Which of 8 crystals that contain germanium comes to a Debye temperature of 264.3 K, within 10.0 K, is found by calculating the candidates one after another with HSE06 in VASP. The starting point is the mean nearest-neighbour distance of each candidate, which earlier calculations have already supplied:

\begin{tabular}{lrr}
\hline
candidate & structure & mean nearest-neighbour distance (Å) \\
\hline
MgGeAsP & I2\_12\_12\_1 & 2.414 \\
SiGe & P6\_3mc & 2.398 \\
Mg2Ge2SbAs2P & C2 & 2.448 \\
Zr2SiGeO8 & I-4m2 & 1.755 \\
Nb4Co4SiGe3 & P-43m & 2.424 \\
MgGeSbAs & I2\_12\_12\_1 & 2.552 \\
SiGeSn2O8 & I-4m2 & 1.748 \\
Nb4Co4Si3Ge & P-43m & 2.408 \\
\hline
\end{tabular}

For crystals that contain germanium, earlier results suggest a useful rule: where the mean nearest-neighbour distance is larger, the Debye temperature is mostly lower. This helps decide which candidate to try. The calculation for Zr2SiGeO8, the first candidate, gives 656.2 K. The result is above the target. Turning to a crystal with a larger mean nearest-neighbour distance, we pick MgGeSbAs (2.552 Å) and get 263.0 K. The target of 264.3 K has now been reached closely enough, and this crystal ends the search after two runs.